### Selecting crystals that contain nitrogen by their band gap

Calculations with r2SCAN in Quantum ESPRESSO 7.5 were used to find which of 15 crystals that contain nitrogen has a band gap of 4.52 eV, within 0.20 eV. We calculated one candidate at a time. The calculations used structures that had previously been relaxed with PBE. The table below gives the known mean atomic mass for each candidate.

| candidate | structure | mean atomic mass (u) |
|---|---|---|
| ScN | rock salt | 29.48 |
| MgSiN2 | Pna2_1 | 20.10 |
| TiCr4CN4 | P3m1 | 32.39 |
| Si3N4 | P31c | 20.04 |
| Ta3Mo3N4 | P4mm | 88.67 |
| YSc5N6 | C2/m | 33.14 |
| VN | WC type | 32.47 |
| Sc5AlN6 | C2/m | 27.98 |
| Zr2SN2 | P6_3/mmc | 48.50 |
| Al2PN | P3m1 | 24.74 |
| MgSc2N2F2 | F-43m | 25.75 |
| Ta2NbN3 | P-62m | 82.80 |
| Hf2CN | Pmmn | 95.75 |
| MoN | zinc blende | 54.98 |
| MgSiN2 | I-42d | 20.10 |

For crystals that contain nitrogen, earlier results indicate that the band gap is mostly smaller where the mean atomic mass is higher. The choice of candidates follows this trend.

The first calculation, for MgSc2N2F2, gave 2.58 eV. To raise the result, the next candidate needed a lower mean atomic mass. Si3N4, with 20.04 u, gave 5.24 eV. Since the value was above the target, we chose a crystal with a higher mean atomic mass. The choice was Al2PN, at 24.74 u, which gave 0.00 eV. Since the value was below the target, we chose a crystal with a lower mean atomic mass. The choice was MgSiN2 (Pna2_1), at 20.10 u, which gave 4.46 eV. It is therefore the crystal that was looked for. The search required four runs.